**Controlling the strain normal to the plane of LiIO3 (P6_3) with the biaxial strain in the (0001) plane: a worked exercise**

The strain normal to the plane of LiIO3 (P6_3) depends on the biaxial strain in the (0001) plane. We look for the biaxial strain in the (0001) plane at which it equals 0.79 %, within 0.10 %. All runs use PW91 in SIESTA. Runs are possible only at the settings -2, -1, +1 and +2 %.

Start with a run at −1 %. This gives 0.51 %.

Physics helps here: a crystal that is stretched in a plane usually gets thinner across it. The current value is too low. So we move to −2 %. Its result is 1.12 %.

The results for −2 % and −1 % lie on either side of 0.79 %. These two settings are neighbours. Neither is within the tolerance. We therefore keep −1 %, whose result is 0.51 %. The target would be reached at about −1.5 % on a straight line between them.